The question was which of 11 films that contain sulfur would reach an electron affinity of 3.48 eV, to within 0.04 eV. To answer it, the electron affinity was calculated for one candidate after another with PBEsol, using Quantum ESPRESSO 7.5. The following table gives the band gap of the candidates, which had been calculated earlier.

```
candidate        crystal structure                    film  band gap (eV)
CdPbS2(10-10)                 R-3m                   5.8 Å          1.065
ZnCd3Se3S(010)                  Cm                  10.4 Å          1.519
Zn2TeS(11-20)                 P3m1                   8.1 Å          1.987
ZnCd4Se2S3(100)               Imm2                   8.2 Å          1.635
ZnSiCS(11-20)                  R3m                   8.2 Å          0.760
GaInS3(10-10)                  R32                   3.7 Å          1.863
Al2GaInS6(010)                  Cm                   3.7 Å          1.416
Na2SO4(010)                   Fddd                   7.3 Å          4.286
BaHfS3(11-20)                 P3m1                   6.7 Å          2.011
Cd3Te2S(10-10)                   –  12 Å, S at the surface          1.001
SnS2(001)                    Fd-3m                  10.4 Å          0.856
```

The choice was guided by earlier results for films that contain sulfur, in which a larger band gap was mostly found together with a smaller electron affinity.

For the first candidate, Cd3Te2S(10-10), the electron affinity was 4.51 eV.

Because the result was too high, the search turned to a larger band gap. BaHfS3(11-20), with a band gap of 2.011 eV, gave 3.43 eV.

From a straight line through the last two results, the target corresponded to a band gap of about 1.964 eV. Among the candidates left, Zn2TeS(11-20) was nearest at 1.987 eV. Its result was 3.50 eV.

This crystal was therefore the one sought, found after three runs.